### Which biaxial strain in the (0001) plane gives Si7Ge4SnC4 (P3m1) the wanted in-plane stress

This exercise finds the biaxial strain in the (0001) plane giving Si7Ge4SnC4 (P3m1) an in-plane stress of −1.29 GPa, within 0.30 GPa. All runs are PBEsol calculations in VASP. The choice of settings is limited to -1.6, -0.8, +0.8 and +1.6 %.

The first run, at +1.6 %, gives 3.32 GPa. It is known that more stretching needs more tensile stress. The value so far is too high, so the next run uses −0.8 %, with a result of −1.34 GPa. This falls within the tolerance. The search is complete after two runs. An interpolation between the runs places exactly −1.29 GPa at about −0.774 %.